# Selecting from films with (110) faces by surface energy

Target: a surface energy of 1.16 J/m², within 0.04 J/m², among 11 films with (110) faces. Candidates are computed one by one using SevenNet-0+D3(BJ) in SevenNet.

From earlier calculations, the candidates have the following mean nearest-neighbour distances:

<table>
<tr><th>candidate</th><th>crystal structure</th><th>film</th><th>mean nearest-neighbour distance (Å)</th></tr>
<tr><td>SiGeO4(110)</td><td>C222_1</td><td>10.0 Å</td><td>1.663</td></tr>
<tr><td>MgSe(110)</td><td>zinc blende</td><td>12.6 Å</td><td>2.533</td></tr>
<tr><td>ZnO(110)</td><td>zinc blende</td><td>9.7 Å</td><td>1.945</td></tr>
<tr><td>Ca3BN3(110)</td><td>P4/mmm</td><td>10.0 Å</td><td>1.884</td></tr>
<tr><td>SiO2(110)</td><td>rutile</td><td>5.9 Å</td><td>1.707</td></tr>
<tr><td>TiO2(110)</td><td>P4_2/mnm</td><td>13.0 Å</td><td>1.874</td></tr>
<tr><td>CdSe(110)</td><td>zinc blende</td><td>10.7 Å</td><td>2.626</td></tr>
<tr><td>CsF(110)</td><td>rock salt</td><td>6.3 Å</td><td>2.966</td></tr>
<tr><td>HfSiO4(110)</td><td>I4_1/amd</td><td>7.0 Å</td><td>1.725</td></tr>
<tr><td>YScN2(110)</td><td>P4/mmm</td><td>7.0 Å</td><td>2.275</td></tr>
<tr><td>ZrNF(110)</td><td>half-Heusler</td><td>5.5 Å</td><td>2.184</td></tr>
</table>

Earlier results show that, for films with (110) faces, the surface energy is mostly lower when the mean nearest-neighbour distance is larger. This guides which candidate comes next.

First up is MgSe(110): 0.70 J/m². Below the target, hence ZnO(110) next, whose mean nearest-neighbour distance of 1.945 Å is smaller. Result: 1.18 J/m². That is within tolerance. This crystal is the one looked for, and the search ends.